The search asks which of 14 crystals of space group P-43m has a mean nearest-neighbour distance of 2.1116 Å, within 0.0300 Å. The mean nearest-neighbour distance is calculated with r2SCAN in the unnamed code, one candidate at a time.

The table below gives the mean atomic mass of each candidate, which was already known before the search began.

```
candidate    mean atomic mass (u)
Cd4SeS3                     78.10
Ga4As3N                     64.71
Be4Te3O                     54.36
Be4Se3O                     36.12
Zr3TiCo4Sb4                 87.03
Ca4Mg3Ge4Pb                 60.91
Ga3In5Ir4                  129.35
Ti4PdPt3Ge4                 97.80
Be4S3O                      18.53
Ge3C5                       34.74
In4SbAs3                   100.73
Y3GaN4                      49.06
Al4Sb3As                    68.52
Hf3TiO8                     59.28
```

Since earlier results for crystals of space group P-43m show that those with a higher mean atomic mass mostly also have a larger mean nearest-neighbour distance, the mean atomic mass served as a guide in choosing the next candidate. The search begins with Ge3C5, and the calculation gives 1.7773 Å. Being below the target, this calls for a higher mean atomic mass. The next candidate is therefore Ca4Mg3Ge4Pb, whose mean atomic mass of 60.91 u leads to 2.9369 Å. A straight line through the last two results puts the target at a mean atomic mass of about 42.28 u. Of the candidates left, Be4Se3O comes closest, with 36.12 u, and gives 1.9459 Å. The last two results, joined by a straight line, point to a mean atomic mass of about 40.27 u. Since Y3GaN4 comes nearest among those left, with 49.06 u, it is calculated next and gives 2.1218 Å. This crystal is the one that was looked for, and the search stopped here.